What biaxial strain in the (0001) plane gives GaAg2 (P-62m) a density of 9.00 g/cm³, within 0.01 g/cm³? PET-OMat-S calculations in UPET provide the answer. Calculations are available only at -0.5, 0, +0.5 and +1 %.

The first result, at 0 %, is 9.11 g/cm³. So far the result is too high, and stretching a crystal usually lowers its density. The search therefore continues with +0.5 %, giving 9.06 g/cm³. By a straight line through the last two points the target lies at about +1.10 %. The run at +1 %, nearest to it, gives 9.01 g/cm³. This meets the target of 9.00 g/cm³ within the tolerance after three runs.